The question is which of the 9 crystals that contain ruthenium reaches a density of states near the Fermi level of 1.18 states/eV per atom within 0.03 states/eV per atom. Each candidate gets its own calculation with r2SCAN in VASP 6.6.1. Before these calculations, all crystal structures had been relaxed with PBE.

Known beforehand is the mean atomic mass of every candidate:

```
candidate                  mean atomic mass (u)
Sr2NbRuO6 (P4/mmm)                         46.5
HfRuSi2 (Pmma)                             83.9
TiCoCuRu (P4mm)                            67.9
CoNiRu (P3m1)                              72.9
Ru3Mo (P-6m2)                              99.8
RuBC (P-6m2)                               41.3
RuPbO3 (cubic perovskite)                  71.3
TiTaRu2 (Pmma)                            107.7
AgPtRu4 (P4/mmm)                          117.9
```

Among crystals that contain ruthenium, those with a higher mean atomic mass mostly have a higher density of states near the Fermi level. Earlier results show this. The search uses it.

The search starts with Sr2NbRuO6. The result is 0.19 states/eV per atom. The result is below the target, so a crystal with a higher mean atomic mass comes next. This is AgPtRu4, with 117.9 u. Its result is 1.18 states/eV per atom. Its value meets the target of 1.18 states/eV per atom. This is the crystal that was looked for.